Which of 11 crystals that contain gallium has a maximum zone-centre phonon frequency without LO shift of 213.8 cm⁻¹, to within 10.0 cm⁻¹? The maximum zone-centre phonon frequency without LO shift is calculated for one candidate after another with r2SCAN in the unnamed code.

Earlier calculations already provide volume per atom for all candidates, summarised in this table.

| candidate | volume per atom (Å³) |
|---|---|
| Ga2In5N7 (R3m) | 14.39 |
| Ga2InP3 (C222) | 21.99 |
| Ga3AsP2 (P-4m2) | 21.05 |
| Ca2GaAgTe4 (I-42m) | 37.30 |
| ScGa3C3 (P-6m2) | 13.94 |
| GaCuSe2 (I-42d) | 21.81 |
| Ga4SbP3 (Cm) | 22.19 |
| AlGaBi2 (P-4m2) | 32.20 |
| AlGa3P4 (P-43m) | 20.34 |
| Al2Ga2InAs5 (Imm2) | 23.87 |
| AlGa2InSb4 (Pmm2) | 30.50 |

For crystals that contain gallium, earlier results indicate that maximum zone-centre phonon frequency without LO shift mostly falls where volume per atom is larger. The search uses this to pick candidates.

Starting with ScGa3C3, the calculation gives 609.1 cm⁻¹. Too high. Next is AlGa2InSb4, whose volume per atom of 30.50 Å³ is larger, with a result of 324.6 cm⁻¹. Joining the last two results by a straight line gives a volume per atom of about 36.95 Å³. Ca2GaAgTe4, with 37.30 Å³, is nearest among those left and yields 207.9 cm⁻¹. Being within the tolerance, this crystal concludes the search.